For Mo2Se3S (P3m1), find the biaxial strain in the (0001) plane that gives a volume per atom of 18.91 Å³, within 0.04 Å³. Method LDA, program GPAW 26.7.0. Choice of setting is restricted to -1.5, -0.75, 0, +0.75 and +1.5 %.

The first setting, 0 %, gives 18.69 Å³. Value too low. Because stretching a crystal usually gives it more volume, the search moves to +1.5 %. Result: 19.13 Å³. A straight line through the last two results points to about +0.75 %. +0.75 % is the nearest setting and gives 18.91 Å³. The target of 18.91 Å³ is met within tolerance, so the search stops here.

The runs described above are listed below in the order they were made.

```
strain (%),volume per atom (Å³)
0,18.69
1.5,19.13
0.75,18.91
```